Screening crystals that contain silicon for a target band gap

Among 12 crystals that contain silicon, the one with a band gap of 2.96 eV, within 0.10 eV, was sought by calculating one candidate after another with SCAN in VASP. Previous calculations supply the formation energy for all candidates, listed in the table that follows.

| candidate | formation energy (eV/atom) |
|---|---|
| TiSiO4 (Cmmm) | −3.1125 |
| TiNbSi2 (Pmmm) | −0.4455 |
| SnSiO4 (Cmmm) | −2.3087 |
| Si4Ge5Sn (Imm2) | 0.0563 |
| Si6GeSn (P-42m) | 0.0983 |
| Mg4HfSiO8 (F-43m) | −3.2170 |
| SiSn3O8 (Immm) | −2.0554 |
| Si6GeSn5 (Cm) | 0.2544 |
| SiPbO4 (Cmmm) | −1.7243 |
| Ca6SiSnN2 (Fm-3m) | −0.8502 |
| SiSnAs2 (I-42d) | 0.1307 |
| Mg3SiO (Pm-3m) | −1.1499 |

The choice of candidates was guided by a trend seen earlier for crystals that contain silicon: where the formation energy is higher, the band gap is mostly smaller.

The search begins with Mg4HfSiO8, which gives a band gap of 5.18 eV. Being too high, the result leads to SiPbO4, a candidate with a higher formation energy of −1.7243 eV/atom. Its calculation gives 0.54 eV. Drawing a straight line through the last two points gives a formation energy of roughly −2.5028 eV/atom for the target, and the nearest remaining candidate, SnSiO4 (−2.3087 eV/atom), yields 2.95 eV. This is the crystal the search was looking for, so no further candidates were examined.